At what share of Pb replaced by Sn does the lattice parameter c of Pb3O4 (P4_2/mbc) come to 6.4353 Å, within a tolerance of 0.0100 Å? This is settled by calculations at the r2SCAN level in the unnamed code. Calculations are, however, available only at 0, 16.7, 66.7, 75 and 100 %, so the answer must be drawn from these settings alone.

At 100 %, the calculation yields 6.2214 Å. At the extreme setting tried first, the value came out too low. This leaves only the settings on one side of it, and of these 66.7 % is the next to be tried, yielding 6.4693 Å.

Drawing a straight line through the two most recent results, one expects the target at roughly 71.3 %. At 75 %, the nearest available setting, the value is 6.4110 Å. The search ends without success. Settings 66.7 % and 75 % are adjacent and bracket the target of 6.4353 Å, yet both results fall outside the tolerance. Of these, 75 % comes closest, giving 6.4110 Å, and a straight line between the two results would meet the target at roughly 71.5 %.

All the runs discussed in this section are collected below, in order of execution.

| share replaced (%) | c (Å) |
|---|---|
| 100 | 6.2214 |
| 66.7 | 6.4693 |
| 75 | 6.4110 |